**Which biaxial strain in its plane brings MoTe2 (single layer) to the target minimum direct gap?**

This part looks for the biaxial strain in its plane that gives MoTe2 (single layer) a minimum direct gap of 1.20 eV, within 0.01 eV. All runs use LDA in CP2K. We can only run the calculation at -1, -0.5, 0, +0.5 and +1 %.

To begin with, we calculate at 0 % and get 1.16 eV. This is below the target, and one point is not enough to show which way to move. A second run at +1 % gives 1.08 eV. A straight line through the last two runs reaches the target at about -0.50 %. The nearest available setting is -0.5 %, which gives 1.20 eV. That falls within the tolerance, which finishes the search after three runs.